### Finding the pressure that gives YNiBi (half-Heusler) a chosen mean nearest-neighbour distance

At which pressure does the mean nearest-neighbour distance of YNiBi (half-Heusler) reach 2.70 Å, within 0.01 Å? Calculations with LDA in CP2K 2026.2 answer this. The choice is limited to 0, 2, 4 and 8 GPa, since these are the only settings at which runs can be made.

Starting at 8 GPa, the calculation gives 2.67 Å.

Here the value is too low, and pressure usually brings the atoms closer together. This points to 4 GPa as the next setting, which yields 2.70 Å. The target, 2.70 Å, is reached within the tolerance, so the search ends.